We search for the pressure that brings the lattice parameter a of BaCuSnO4 (I4mm) to 3.7652 Å, within 0.0060 Å, using PET-OMAD-S calculations in UPET 0.3.1. Only the settings 0, 2.5, 5 and 10 GPa are accessible to the calculations.

The first run, at 0 GPa, gives 3.8143 Å. The current value is too high, and pressure usually shortens the lattice parameters. The search therefore moves to 5 GPa, which yields 3.7771 Å. The last step went the right way but not far enough, so 10 GPa is next. It gives 3.7448 Å. None of the available settings meets the target. The results for 5 GPa and 10 GPa, which are neighbours, enclose 3.7652 Å but both lie outside the tolerance. Of the two, 5 GPa is closer, with 3.7771 Å. Linear interpolation gives an estimate of about 6.8 GPa.